Which biaxial strain in the (001) plane gives Ba2HfTiO6 (P4/mmm) a band gap of 1.68 eV, within 0.01 eV? Runs with PBE in SIESTA 5.4.2 are used to find it. Runs are available only at 0, +0.75, +1.5 and +2.25 %.

Run one is at +2.25 % and gives 1.64 eV. The starting setting was the most extreme one available. Its value fell short of the target. Settings on the far side do not exist, so the search moved the other way. With +0.75 %, the value is 1.71 eV.

A straight line through the last two runs reaches the target at about +1.39 %. The nearest available setting is +1.5 %. It gives 1.68 eV. This value lies close enough to the target of 1.68 eV. The search is complete.